## Search among crystals that contain cadmium for a target volume per atom

To find which of 10 crystals that contain cadmium reaches a volume per atom of 20.95 Å³ within 0.80 Å³, we ran LDA calculations in VASP, one candidate at a time.

For each candidate, the mean atomic mass was known beforehand:

| candidate | mean atomic mass (u) |
|---|---|
| MgZn4CdS6 (R3m) | 49 |
| CaCdPb (P-62m) | 120 |
| Mg2ZnCdO4 (P4/mmm) | 36 |
| CsCdI2Br (C2) | 116 |
| Cd2Si (antifluorite) | 84 |
| Zn5CdS2O4 (P3m1) | 47 |
| Cs2Cd3SN2 (P6/mmm) | 83 |
| MgZn2CdO4 (P3m1) | 41 |
| Zn5CdTe2Se3S (Cm) | 80 |
| NaCdSi (P4/nmm) | 54 |

Among crystals that contain cadmium, a higher mean atomic mass had mostly gone with a larger volume per atom in earlier results, and we chose candidates accordingly. The first candidate was Mg2ZnCdO4, and its volume per atom came out as 10.32 Å³. Since the result was too low, we chose Zn5CdTe2Se3S, with a higher mean atomic mass (80 u). Its result was 23.80 Å³. The value was above the target. We moved to a lower mean atomic mass and took NaCdSi (54 u), which gave 21.61 Å³. The result was within the tolerance, and the search ended with this crystal.